Task: find the biaxial strain in the (0001) plane at which the density of B2AsP (P3m1) reaches 4.298 g/cm³, within 0.020 g/cm³. Calculations with SCAN in GPAW. Runs are available only at -2.4, -1.2, 0, +1.2 and +2.4 %.

The first calculation, at 0 %, gives 4.200 g/cm³.

Value so far is too low. Since stretching a crystal usually lowers its density, the next setting is −1.2 %, which gives 4.296 g/cm³. That meets the tolerance. No further runs needed.